Which of 9 crystals of space group P1 reaches a band gap of 2.826 eV, within 0.200 eV? Each candidate is calculated in turn with r2SCAN+rVV10 in VASP 6.6.1. Before these calculations, the structures were relaxed with PBE. Already known for each candidate is the mean atomic mass, listed as follows.

\begin{tabular}{lr}
\hline
candidate & mean atomic mass (u) \\
\hline
Al2Ga2Se3S3 & 52.65 \\
Al2GaInN4 & 36.82 \\
HfSi2SnO8 & 40.11 \\
Hf3WO8 & 70.61 \\
NaAgBi2P4Se12 & 81.02 \\
Mg4SiGe2SnN8 & 31.33 \\
ZnBe10CdO12 & 19.16 \\
SiGeSn2O8 & 38.84 \\
Nb4AsP3 & 67.43 \\
\hline
\end{tabular}

Since earlier results for crystals of space group P1 mostly pair a higher mean atomic mass with a smaller band gap, the search is steered accordingly. The first candidate is Al2GaInN4, with a band gap of 2.215 eV. The result is too low, which points to a lower mean atomic mass. The next candidate is therefore Mg4SiGe2SnN8, with a mean atomic mass of 31.33 u, and it gives 2.883 eV. This crystal matches the target, and the search ends here.